**Pressure as a means of setting the minimum direct gap of AlIn2AsP2 (P3m1)**

Calculations with PBE, run in Quantum ESPRESSO, are used to locate the pressure at which the minimum direct gap of AlIn2AsP2 (P3m1) comes to 0.90 eV, with a tolerance of 0.01 eV. Calculations are available at 0, 0.5, 1 and 2 GPa and at no other settings.

The first run, at 0.5 GPa, gives 0.85 eV. Too low as it stands, the result leaves open which direction to take, so a second calculation follows at 2 GPa. It yields 0.98 eV.

Drawing a straight line through the two latest points, one expects the target at roughly 1.08 GPa. At 1 GPa, the nearest setting available, the calculation gives 0.90 eV. This lies within the tolerance of the target, and the search ends after three runs.